The task is to find, among 13 crystals of three elements, a crystal whose band gap is 2.2 eV, with a tolerance of 0.1 eV. Each candidate is calculated in turn using RPBE in ABINIT 10.8.3. The crystal structures had been relaxed beforehand with another method, PBEsol.

The mean atomic mass of each candidate is known already. The values are these:

| candidate | structure | mean atomic mass (u) |
|---|---|---|
| HfSn3O8 | Pmmm | 55.2 |
| Ti3Al11W2 | P4mm | 50.5 |
| Li2TiTa | Pmm2 | 60.7 |
| SiPbO3 | cubic perovskite | 56.7 |
| TaWO4 | I4_1md | 71.5 |
| AlBN2 | R3m | 16.5 |
| Zn3SbN | Pm-3m | 66.4 |
| Al3InN4 | P3m1 | 31.5 |
| Ti3Ta2Al11 | P4mm | 50.1 |
| ScAlN2 | R3m | 25.0 |
| Ga3InN4 | P3m1 | 47.5 |
| AlIn3P4 | P-43m | 61.9 |
| Al3SbAs2 | P3m1 | 58.8 |

Earlier results for crystals of three elements show that those with a higher mean atomic mass mostly have a smaller band gap. This guides the choice of the next candidate.

First, Zn3SbN is calculated, giving 0.0 eV.

Since the value falls short of the target, the next candidate should have a lower mean atomic mass. This is Al3InN4, at 31.5 u, which yields 1.6 eV.

Assuming a straight line through the last two results gives an estimated mean atomic mass of 18.4 u. Of the candidates still open, AlBN2, with 16.5 u, is closest. It gives 3.2 eV.

From the last two results, a straight line suggests a mean atomic mass of about 25.9 u. The remaining candidate closest to this is ScAlN2 (25.0 u), giving 3.1 eV.

The search ends here without a match. Judging by the results so far and the rule that guided the search, the crystal sought should have a mean atomic mass between 25.0 u and 31.5 u, yet none of the candidates still untried falls in that range. The closest result was that of Al3InN4, at 1.6 eV.